Tuning the lattice parameter a of AlP (zinc blende) by means of the share of P replaced by Sb

At what share of P replaced by Sb does the lattice parameter a of AlP (zinc blende) reach 5.64 Å, to within 0.04 Å? This is answered with a series of PBE+D3(BJ) calculations in CP2K 2026.2. The permitted settings are fixed at 0, 25, 50, 75 and 100 %, and no other values can be requested.

At 0 %, the initial run yields 5.45 Å. With the first run at the limit of the range giving too low a value, the remaining settings all lie on one side of it. Of these, 50 % is taken next. The result is 5.80 Å. Drawing a straight line through the two most recent points suggests about 27 %. The closest setting that can be used is 25 %, yielding 5.63 Å. This lies within the tolerance, so the search ends.